For TiAl3 (I4/mmm), we search for the pressure that yields a lattice parameter a of 3.80 Å within 0.01 Å, running PET-OMAD-S calculations in UPET 0.3.1. Runs are available at 0, 1.5, 3 and 6 GPa and at no other settings.

We begin at 0 GPa and obtain 3.82 Å. The current result is too high, and pressure usually shortens the lattice parameters. The next run therefore uses 1.5 GPa and yields 3.80 Å. With this result inside the tolerance, the search concludes.